Screening crystals that contain gallium for a target formation energy

Sought is the one among 9 crystals that contain gallium whose formation energy equals -0.3367 eV/atom within 0.0400 eV/atom. Each candidate is calculated in turn with PET-MAD-S 1.6 using UPET. Below, each candidate appears with its known mean atomic mass.

```
candidate     structure  mean atomic mass (u)
GaIn3S4            Cmmm                    68
GaInTlSb3          Imm2                   126
Al6GaSb2As5         R3m                    61
Al2GaN3          P6_3mc                    28
GaCuS2             P3m1                    49
Ga3P2N               Cc                    48
Sr2Ta2GaIr4        C2/m                   153
Ga2In6Te6SeS         P1                   107
Y2AlGaN4           Pmm2                    41
```

In earlier results for crystals that contain gallium, those with a higher mean atomic mass were mostly the ones with a higher formation energy. This is used to pick the next candidate.

The search begins with Al2GaN3, which gives -1.3201 eV/atom. The next candidate, GaInTlSb3, has a higher mean atomic mass (126 u), as the last result was too low. It gives -0.1151 eV/atom. The last two results, joined by a straight line, point to a mean atomic mass of about 108 u. Taking Ga2In6Te6SeS (107 u), the closest remaining, gives -0.3891 eV/atom. For a target of -0.3367 eV/atom, the expected mean atomic mass range is 107 u to 126 u, given the results so far and the rule that steered the search. Among the candidates not yet tried, none lies in it. The closest computed value is -0.3891 eV/atom, belonging to Ga2In6Te6SeS.